Looking through crystals that contain carbon for a crystal of the right minimum direct gap

Among 12 crystals that contain carbon, the goal is a minimum direct gap of 4.47 eV, within 0.20 eV. Candidates are calculated individually with G0W0@PBEsol using VASP 6.6.1. For the structures themselves, a relaxation with r2SCAN was done first, and these calculations start from it.

Here is the mean atomic mass of every candidate, which is already available.

| candidate | structure | mean atomic mass (u) |
|---|---|---|
| GeC | zinc blende | 42.3 |
| SiC5 | P3m1 | 14.7 |
| CaCN2 | R-3m | 20.0 |
| CaZnC2O6 | R-3 | 22.5 |
| CO2 | P3_121 | 14.7 |
| Cs2PtC2 | P-3m1 | 97.0 |
| CaCdC2O6 | R-3 | 27.3 |
| CO2 | P6_222 | 14.7 |
| CaMgC2O6 | R-3 | 18.4 |
| GeC | P3m1 | 42.3 |
| GeC | P6_3mc | 42.3 |
| LiC | Immm | 9.5 |

To choose the next candidate, it helps that for crystals that contain carbon a higher mean atomic mass has mostly gone with a smaller minimum direct gap in earlier results.

The first candidate, CaCdC2O6, gives 6.83 eV.

That is too high, so the next candidate should have a higher mean atomic mass: GeC (zinc blende), with 42.3 u. It gives 4.36 eV.

That is within tolerance, so this crystal is the answer to the search.